### Determination of the strain along [11-20] under uniaxial stress at which Ti (P6/mmm) attains a specified volume per atom

Calculations with GFN1-xTB in tblite are carried out at several values of the strain along [11-20] under uniaxial stress until the volume per atom of Ti (P6/mmm) lies within 0.005 Å³ of 18.289 Å³. Runs can be performed only at -0.5, 0, +0.5 and +1 %.

The initial run is made at 0 % and gives 18.216 Å³.
The search has so far produced a value that is too low. Because stretching a crystal usually gives it more volume, it proceeds to +1 %, where the result is 18.286 Å³.
This falls within the tolerance of the target, so the search ends.